I looked for the shear strain between [1-100] and [0001] at which the mean nearest-neighbour distance of Ni6Pd (R-3) hits 2.491 Å (tolerance 0.001 Å), using MEAM in LAMMPS. Runs are only available at 0, +0.75, +1.5 and +2.25 %.

First run at 0 %, result 2.499 Å.

The value from the first run, at the edge of the available settings, is too high. That leaves one direction only, and +1.5 % gives 2.492 Å. 2.492 Å at +1.5 % is close enough to 2.491 Å. That took two runs.